### Determination of the share of Br replaced by I that sets the lattice parameter b of YCBr (single layer)

The task is to find the share of Br replaced by I at which the lattice parameter b of YCBr (single layer) reaches 6.869 Å, within 0.020 Å. This is determined by calculations with PET-OMAD-S in UPET. Permitted settings for the runs: 0, 25, 50, 75 and 100 %.

A first calculation at 50 % yields 6.999 Å. As the value is too high and one run gives no direction, a second calculation is performed at 0 %, with the result 6.873 Å. This is within the tolerance, and the search ends.